We seek, among 12 crystals of space group P4/mmm, one with an elastic constant C13 of 226 GPa (tolerance 6 GPa). Candidates are calculated one by one with PBEsol in VASP. We begin with the formation energy of each candidate, known from earlier calculations.

| candidate | formation energy (eV/atom) |
|---|---|
| RbMg4As2P | −0.634 |
| Cs2TaNbO6 | −2.463 |
| KMg4As2P | −0.621 |
| VPd | −0.220 |
| Co2AuSn | 0.077 |
| Al3Cu | −0.101 |
| AlGaRu2 | −0.470 |
| LuIn2Si | −0.310 |
| CoRu | 0.157 |
| TiMo3 | −0.124 |
| ZrHfGe2 | −0.729 |
| CsMg4As2P | −0.656 |

We are guided by earlier results for crystals of space group P4/mmm: where the formation energy is higher, the elastic constant C13 is mostly higher as well.

1. First, ZrHfGe2: 37 GPa.
2. The result is too low, so a crystal with a higher formation energy comes next: CoRu, with a formation energy of 0.157 eV/atom. It gives 224 GPa.

This crystal therefore meets the requirement, which ends the search.